Which strain along [100] under uniaxial stress gives CoIr3Ru2 (Amm2) the wanted density of states near the Fermi level

For CoIr3Ru2 (Amm2), we vary the strain along [100] under uniaxial stress and calculate the density of states near the Fermi level with LDA in SIESTA 5.4.2 until it meets 1.109 states/eV per atom, within 0.004 states/eV per atom. The crystal structures come from a prior relaxation with PBEsol. We can run calculations only at -2, -1, 0, +1 and +2 %.

The search begins at 0 %, with a result of 1.087 states/eV per atom. This is too low, and one run does not show which way to move, so the second run goes to +2 %. It gives 1.134 states/eV per atom. A linear estimate from the last two runs puts the target near +0.9 %. We run at +1 %, the closest available setting, and obtain 1.109 states/eV per atom. That is within the tolerance, which ends the search after three runs.

The runs described above appear below in the order in which they were carried out.

| strain (%) | DOS within 0.2 eV of the Fermi level (states/eV per atom) |
|---|---|
| 0 | 1.087 |
| 2 | 1.134 |
| 1 | 1.109 |